The question here concerns Ti3GeO8 (Cm): what biaxial strain in the (100) plane brings its in-plane stress to -9.902 GPa, give or take 0.900 GPa? Calculations with rigid-ion Morse, carried out in LAMMPS 22 Jul 2025, provide the answer. For this question we are restricted to runs at -3, -1.5, +1.5 and +3 %.

We begin at +1.5 %, where the calculation yields 4.634 GPa.

The result up to this point is too high. It is known that more stretching needs more tensile stress, so the setting has to be shifted accordingly, and with -3 % the calculation gives -9.728 GPa. The result is close enough to the target value of -9.902 GPa to fall within the tolerance, and the search is complete after two runs.